Step by step: screening crystals that contain tungsten for their density of states near the Fermi level

Which of 11 crystals that contain tungsten has a density of states near the Fermi level of 0.45 states/eV per atom, within 0.03 states/eV per atom? We calculate the density of states near the Fermi level with PBE in GPAW, one candidate at a time. Before these calculations, the crystal structures had been relaxed with a different method, LDA.

Here is the mean atomic mass of each candidate, known before the search begins.

| candidate | structure | mean atomic mass (u) |
|---|---|---|
| TaWMoP3 | P3m1 | 92.28 |
| WMoSi4 | Cmmm | 65.36 |
| WMo | Cmmm | 139.90 |
| WMo3N4 | P-6m2 | 65.96 |
| WP2 | Cmc2_1 | 81.93 |
| TiTaW2 | Cmm2 | 149.12 |
| WTeSe3O3 | Cmm2 | 74.54 |
| NbW2C2N | P3m1 | 83.10 |
| ZrV2W3 | Cmmm | 124.10 |
| TaCrWC | P-3m1 | 107.20 |
| W2Te | P-3m1 | 165.09 |

When we look at earlier results for crystals that contain tungsten, a higher mean atomic mass tends to go with a higher density of states near the Fermi level. That gives us a sensible way to choose.

1. We start with NbW2C2N. The calculation gives 0.21 states/eV per atom.
2. Since the value falls short, we look for a higher mean atomic mass. TaCrWC has 107.20 u, and its result is 0.79 states/eV per atom.
3. From a linear estimate through the last two points, the target lay near a mean atomic mass of 93.07 u. The nearest candidate left was TaWMoP3, with 92.28 u. Its result was 0.44 states/eV per atom.

We are now close enough to the target of 0.45 states/eV per atom, and this crystal is the one we wanted.